### The biaxial strain in the (111) plane at which WS3 (ReO3 type) reaches a target density

Runs with optB88-vdW in VASP are used to find the biaxial strain in the (111) plane at which WS3 (ReO3 type) has a density of 4.447 g/cm³, to within 0.007 g/cm³. Calculations are available only at the following settings: -2.4, -1.2, 0, +1.2 and +2.4 %.

Starting at 0 %, the result is 4.507 g/cm³. It is known that stretching a crystal usually lowers its density. With the current value too high, the next run therefore uses +1.2 % and returns 4.467 g/cm³.

The change was in the right direction but too small. Going on to +2.4 % gives 4.432 g/cm³. Neither +1.2 % nor +2.4 %, which are neighbouring settings, gives a result within the tolerance, although the target of 4.447 g/cm³ lies between their values. The better of the pair is +2.4 %, giving 4.432 g/cm³. Interpolating linearly, the target would be met at about +1.9 %.